A crystal with a chosen maximum atomic spin moment among crystals that contain gadolinium

Aim: find which of 12 crystals that contain gadolinium has a maximum atomic spin moment of 6.95 μB, within 0.01 μB. The maximum atomic spin moment is calculated with PBE+U in VASP 6.6.1, one candidate at a time. The candidates and their volume per atom, as known from earlier calculations, are as follows.

| candidate | structure | volume per atom (Å³) |
|---|---|---|
| Gd2Ti2Te2O5 | I4/mmm | 18.97 |
| Gd4Ni2PtC5 | C2/m | 15.88 |
| Gd4Co4Ge7 | I4/mmm | 17.35 |
| BaGdFe4O7 | P2_1 | 14.88 |
| GdTiClO3 | C2/m | 15.71 |
| GdPt4P6 | C2/c | 17.40 |
| Ba2GdInTl10 | Immm | 32.39 |
| SrGdMn2O6 | Cmmm | 11.65 |
| Gd3Au6Si2Sn3 | Pmmn | 21.43 |
| K2GdCdSb2 | Pmc2_1 | 32.24 |
| Sr2Gd2Pd5P5 | Cmcm | 19.54 |
| Gd2NiCu4B4 | C2/m | 12.92 |

Among crystals that contain gadolinium, a larger volume per atom mostly goes with a larger maximum atomic spin moment, according to earlier results. We use this to choose the next candidate.

Start with Gd2Ti2Te2O5. The run gives 6.86 μB. The result is too low. Next is a crystal with a larger volume per atom: K2GdCdSb2, with 32.24 Å³. It gives 7.03 μB. Too high. So the next candidate has a smaller volume per atom. This is Gd3Au6Si2Sn3, at 21.43 Å³. Result: 6.96 μB. It matches 6.95 μB within the tolerance. The search ends with this crystal.